We ask at which biaxial strain in the (001) plane the strain normal to the plane of BeO (P4_2/mnm) reaches 0.59 %, within 0.10 %, and answer this with PBEsol calculations in VASP 6.6.1. Calculations are available only at the following settings: -2, -1, +1 and +2 %.

The first run, at +1 %, gives -0.48 %.

The current value is too low, and the physics offers a clear guide here: a crystal that is stretched in a plane usually gets thinner across it. Following this, the search turns to -1 %, where the value is 0.53 %.

This result, 0.53 % at -1 %, is within the tolerance, so -1 % is the answer.